This experiment determines, with PET-OMAD-S in UPET, the shear strain between [100] and [001] at which Bi2SeO2 (I4/mmm) has a mean nearest-neighbour distance within 0.0020 Å of 2.4889 Å. No setting other than 0, +1.5, +3 and +4.5 % can be used in the runs.

The first run is made at 0 % and gives 2.5031 Å.

The first run used an end setting of the range and its result was too high, so only settings on one side remain. The next is +1.5 %, which gives 2.4897 Å.

This meets the target of 2.4889 Å within the tolerance, and the search stops here.